Step by step: setting the volume per atom of Pt3Te2Se4 (P3m1) with the biaxial strain in the (0001) plane

We look for the biaxial strain in the (0001) plane at which Pt3Te2Se4 (P3m1) has a volume per atom of 22.12 Å³. A result within 0.03 Å³ of this counts as a match. All runs use rev-vdW-DF2 in VASP 6.6.1. The settings available to us are limited to -2, -1, 0, +1 and +2 %, so the search has to stay within these values.

To start, we run the calculation at 0 %. It gives 21.93 Å³. Let us use what we know from physics. The current value is too low, and stretching a crystal usually gives it more volume. That points us toward +1 %, and the calculation gives 22.04 Å³. A straight line through the last two runs reaches the target at about +1.7 %. The nearest setting available is +2 %, and it gives 22.17 Å³. The search ends without a matching setting. The target of 22.12 Å³ lies between the results for +1 % and +2 %, which are neighbouring settings, but neither result is within the tolerance. The closer of the two is +2 %, with 22.17 Å³. A straight line between the two results would reach the target at about +1.6 %.